This example searches among 12 crystals of three elements. The goal is a band gap of 1.16 eV, within 0.08 eV. Each run calculates one candidate with LDA in GPAW 26.7.0. The atomic positions and cells had already been relaxed with PBEsol.

The table lists the known mean atomic mass of each candidate.

| candidate | mean atomic mass (u) |
|---|---|
| IrRu3Si4 (Pm) | 76 |
| La2Sn2O7 (Fd-3m) | 57 |
| InTlSe2 (I4/mcm) | 119 |
| VCu3S4 (P-43m) | 46 |
| CdFeO2 (P4/mmm) | 50 |
| Ag2PdH2 (I4/mmm) | 65 |
| TaNbP2 (C2) | 84 |
| HfTiSe4 (Pc) | 90 |
| MgZnO2 (P4mm) | 30 |
| SiSnC2 (P-4m2) | 43 |
| ZnCo2S4 (spinel) | 44 |
| Al2AsP (Pmc2_1) | 40 |

To choose, we look at earlier results for crystals of three elements. There, a smaller band gap mostly goes with a higher mean atomic mass.

First we calculate Ag2PdH2. This gives 0.00 eV.

The result lies below the target. So we turn to MgZnO2, which has a lower mean atomic mass of 30 u. Its value is 1.89 eV.

Fit a straight line to the last two results. The target then lies at a mean atomic mass of roughly 44 u. So we take ZnCo2S4, whose mean atomic mass is 44 u. It gives 0.48 eV.

Draw a straight line through the last two points. It meets the target near a mean atomic mass of 37 u. The closest remaining candidate is Al2AsP (40 u). The result is 1.55 eV.

Too high. We move to a higher mean atomic mass and choose SiSnC2 (43 u). This gives 1.10 eV.

This crystal meets the target of 1.16 eV. We stop after five runs.